# Finding a wanted ionisation energy among films with (100) faces

Which of 13 films with (100) faces has an ionisation energy of 5.10 eV, to within 0.20 eV? We calculate the ionisation energy one candidate at a time with HSE06@PBE in GPAW 26.7.0. The structures used here come from an earlier relaxation with PBE. The band gap of each candidate is known from previous calculations and is given in the table.

<table>
<tr><th>candidate</th><th>crystal structure</th><th>film</th><th>band gap (eV)</th></tr>
<tr><td>SiGe2(100)</td><td>C2/m</td><td>6.0 Å, H-capped</td><td>2.110</td></tr>
<tr><td>Al3As2N(100)</td><td>I-4m2</td><td>9.4 Å</td><td>1.181</td></tr>
<tr><td>SiO2(100)</td><td>P4_12_12</td><td>7.6 Å</td><td>7.504</td></tr>
<tr><td>ZrHfO4(100)</td><td>I-4m2</td><td>8.0 Å</td><td>5.859</td></tr>
<tr><td>SiGe4(100)</td><td>C2/m</td><td>17.4 Å, H-capped</td><td>1.187</td></tr>
<tr><td>LaClO(100)</td><td>P4/nmm</td><td>6.2 Å</td><td>5.605</td></tr>
<tr><td>Cd2SnF6(100)</td><td>I4/mmm</td><td>5.9 Å</td><td>2.867</td></tr>
<tr><td>Al4GaP5(100)</td><td>I-4</td><td>4.4 Å</td><td>1.316</td></tr>
<tr><td>CsNa2BO3(100)</td><td>Pmmn</td><td>11.7 Å</td><td>3.820</td></tr>
<tr><td>Ag2IBr(100)</td><td>P4/nmm</td><td>8.6 Å</td><td>2.428</td></tr>
<tr><td>SiGeO4(100)</td><td>Cmmm</td><td>12.3 Å</td><td>4.451</td></tr>
<tr><td>YAl3N4(100)</td><td>C2/m</td><td>19.8 Å</td><td>2.207</td></tr>
<tr><td>GaInP2(100)</td><td>Pmn2_1</td><td>6.1 Å</td><td>1.824</td></tr>
</table>

For films with (100) faces, earlier results suggest that the band gap and the ionisation energy tend to rise together. That helps in choosing which candidate to try.

For Cd2SnF6(100), the first candidate, the ionisation energy is 6.66 eV.

The result is above the target. Next is Al3As2N(100), with a smaller band gap of 1.181 eV, which gives 5.14 eV.

So this is the crystal that matches the target of 5.10 eV, and the search ends.